## Searching crystals that contain copper for a crystal with a wanted density

We search 13 crystals that contain copper for one with a density of 6.2 g/cm³ (to within 0.3 g/cm³), calculating candidates one by one with PBE in the unnamed plane-wave code.

For all candidates, the mean atomic mass is known in advance:

```
candidate    structure  mean atomic mass (u)
Na2LiCu3Cl6       P31m                  38.0
ScCuS2          Pmn2_1                  43.2
Ni3Cu3Ir2         P2/m                  93.9
CuHgAs          P4/nmm                 113.0
Al4Cu3            C2/m                  42.7
Co3Ni2CuRh2       Fmm2                  70.4
Al5NiCu4          C2/m                  44.8
CaLaCu4Ge4        C2/m                  72.4
TiCu            P4/nmm                  55.7
ZnNiCu2         P4/mmm                  62.8
YCuO2             R-3m                  46.1
ZrZnCu2S4          I-4                  51.5
GaInCuO4           R3m                  44.6
```

Earlier results for crystals that contain copper show that those with a higher mean atomic mass mostly have a higher density, which guides our choice among them. Our first calculation, for CuHgAs, yields 9.8 g/cm³. The result is above the target. Next is Ni3Cu3Ir2, with a lower mean atomic mass of 93.9 u, giving 12.5 g/cm³. For Ni3Cu3Ir2, the value went the wrong way despite its mean atomic mass, which shows that other factors matter too. The search goes on. To bring the value down, the search moves to a lower mean atomic mass and takes GaInCuO4 (44.6 u), which gives 6.2 g/cm³. The search ends here, since this crystal is the one that matches 6.2 g/cm³.